The biaxial strain in the (11-20) plane at which LaCo5 (P6/mmm) reaches a desired volume per atom

To find where the volume per atom of LaCo5 (P6/mmm) comes to 14.67 Å³, within 0.02 Å³, we vary the biaxial strain in the (11-20) plane and calculate each setting with PET-OMat-S in UPET. We can compute the crystal only at -1.2, 0, +1.2 and +2.4 %.

The search opens at 0 % with a result of 14.48 Å³.

The current value is too low. It is known that stretching a crystal usually gives it more volume, so the search shifts to +1.2 % and finds 14.54 Å³.

The last step went the right way but not far enough, so we move on to +2.4 %. It gives 14.68 Å³.

This one is within the tolerance, and the search finishes.

If we interpolate between the runs, the setting for exactly 14.67 Å³ is about +2.31 %.